Among 12 crystals that contain oxygen, we seek one whose minimum direct gap equals 3.10 eV within 0.08 eV. The minimum direct gap is computed with PBE+D3(BJ) in Quantum ESPRESSO 7.5, for a single candidate per run. The calculations used structures that had first been relaxed with PBEsol.

The following table gives the known mean atomic mass of the candidates.

| candidate | mean atomic mass (u) |
|---|---|
| SnSiO4 (C222_1) | 35.1 |
| Cd2GeSnO6 (R3) | 51.2 |
| BaSrO4 (Pmn2_1) | 48.2 |
| GeO2 (C222_1) | 34.9 |
| Mg3CdO4 (Pm-3m) | 31.2 |
| Al2O3 (Pbcn) | 20.4 |
| Bi2O3 (P-42_1c) | 93.2 |
| MgZnO2 (C2/m) | 30.4 |
| In2SiGeO7 (Cm) | 40.2 |
| RbCdH2I3O (Cc) | 74.6 |
| RbKO (P4/nmm) | 46.9 |
| Cs2O (R-3m) | 93.9 |

Previous results for crystals that contain oxygen suggest a rule we can use here: a higher mean atomic mass mostly comes with a smaller minimum direct gap. We pick candidates accordingly. We start with Bi2O3 and obtain a minimum direct gap of 1.44 eV. The value falls short of the target. A candidate with a lower mean atomic mass is Cd2GeSnO6 (51.2 u), and its result is 0.97 eV. Cd2GeSnO6 does not follow the rule of thumb: its result lies further from the target. This shows that the mean atomic mass is not all that matters. The search continues. Since we are below the target, we move to a lower mean atomic mass. Al2O3, at 20.4 u, gives 5.48 eV. The last two results, on a straight line, point to a mean atomic mass of roughly 36.7 u. Among those left, SnSiO4 is closest (35.1 u). Result: 3.10 eV. This crystal is therefore the one we were looking for, and the search ends after four runs.